Calculations with PBE in GPAW 26.7.0 are used to identify the thickness of a film with (11-20) faces that brings the ionisation energy of ZnSnN2 (R3m) to 5.260 eV, within 0.010 eV. Calculations can be performed only at the following settings: 5.1, 6.8, 8.5 and 10.2 Å.

At 10.2 Å, the first run produces a value of 5.036 eV. The search began at the edge of the range of settings, where the computed value proved too low. All remaining candidates lie on a single side, and among them 8.5 Å is examined next, with a result of 5.128 eV. The direction of the last step was correct, but its size was insufficient, so a run at 6.8 Å, beyond the previous setting, follows. It gives 5.211 eV. Since the previous change was in the right direction but too small, the setting is advanced to 5.1 Å, where the result is 5.254 eV. The target is thereby reached within the tolerance, and the search closes after four runs.